This search covers 12 crystals that contain gallium, and the aim is a band gap of 2.2 eV within 0.1 eV. Candidates are calculated one by one with HSE03 in VASP 6.6.1. All calculations start from structures previously relaxed with r2SCAN.

The table below lists the mean atomic mass, already known, for each candidate.

```
candidate             mean atomic mass (u)
ScGaO3 (Cm)                             33
GaInSe3 (P6_3/mmc)                      84
Ga3AlAs4 (P-43m)                        67
Ga3AlN4 (Cm)                            37
Ga2S3 (Cc)                              47
GaInBi2 (P-4m2)                        151
GaCuSeS (Pmm2)                          61
Ga2InAs3 (P3m1)                         80
Sc6AlGa2InN10 (Amm2)                    35
Ga3InN4 (P3m1)                          48
Ga6As5P (P3m1)                          69
GaInS3 (Cc)                             56
```

Guiding the choice is a trend seen in earlier results for crystals that contain gallium, where a higher mean atomic mass mostly goes with a smaller band gap.

The search opens with Ga3AlN4, which gives 3.5 eV. With the result too high, Ga6As5P is chosen for its higher mean atomic mass of 69 u. It yields 1.3 eV. From a linear estimate through the last two results, the target lies near a mean atomic mass of 56 u. The closest remaining candidate is GaInS3, at 56 u, which gives 2.2 eV. With this result, the crystal sought has been found.